Using r2SCAN in VASP, we searched for the strain along [1-100] under uniaxial stress that brings the volume per atom of ScB2 (P6/mmm) to 9.982 Å³, with a tolerance of 0.006 Å³. Our runs are restricted to -1.5, -1, -0.5 and 0 %, which means any answer must come from among these points.

We began at 0 % and obtained 10.099 Å³.

Since stretching a crystal usually gives it more volume, and the value found so far was too high, the search shifted to −0.5 %, where the result was 10.059 Å³.

Following a straight line through the previous two results, we expected to meet the target at about −1.46 %. The closest available setting, −1.5 %, gave 9.981 Å³.

Since this is within the tolerance, the search was complete.

The table below lists all runs described so far, in the order in which they were made.

| strain (%) | volume per atom (Å³) |
|---|---|
| 0 | 10.099 |
| −0.5 | 10.059 |
| −1.5 | 9.981 |